## Locating the biaxial strain in the (001) plane that gives Mg5ZnO6 (C2/m) a chosen band gap

Calculations with PBEsol, run in VASP, are used to find the biaxial strain in the (001) plane at which Mg5ZnO6 (C2/m) has a band gap of 3.42 eV to within 0.03 eV. Runs can be performed only at -2.4, -1.2, 0, +1.2 and +2.4 %.

A first run at 0 % yields 3.61 eV. This lies above the target, and one point gives no direction. A second run at −1.2 % returns 3.74 eV. Drawing a straight line through the last two results gives about +1.8 %, so the next run is at +1.2 %, the nearest setting. It gives 3.44 eV. This is within the tolerance, so the search ends.